This memo tracks a search over 12 crystals of space group R3m. Target effective electron mass: 0.415 mₑ, within 0.020 mₑ. Runs use PBE in SIESTA, one crystal at a time. Before these calculations, the structures were relaxed with PBEsol. Minimum direct gap for each candidate, known from earlier calculations:

| candidate | minimum direct gap (eV) |
|---|---|
| CdSnSeS | 1.3 |
| GaAlSb2 | 0.4 |
| Ca3AsPO8 | 4.4 |
| AlInCdO4 | 1.2 |
| MgCd3S4 | 1.6 |
| Ca3SbPO8 | 3.2 |
| Zn4CdS5 | 1.9 |
| Al2In3P5 | 1.4 |
| Sc2Al2InN5 | 1.7 |
| Mg3AlGaO6 | 3.1 |
| Mg2ZnCd4Se7 | 1.1 |
| Y2ScGaN4 | 1.4 |

Earlier results for crystals of space group R3m show that a larger minimum direct gap mostly goes with a larger effective electron mass. This guides the choice.

Run 1 is CdSnSeS. The effective electron mass comes out at 0.512 mₑ. Too high. We choose Mg2ZnCd4Se7, with a smaller minimum direct gap of 1.1 eV. It gives 0.112 mₑ. Too low. We choose AlInCdO4, with a larger minimum direct gap of 1.2 eV. It gives 0.224 mₑ. Summary after three runs: the wanted crystal should have a minimum direct gap from 1.2 eV to 1.3 eV. This estimate comes from the results and the search rule. No remaining candidate fits the interval. The best result was 0.512 mₑ, for CdSnSeS.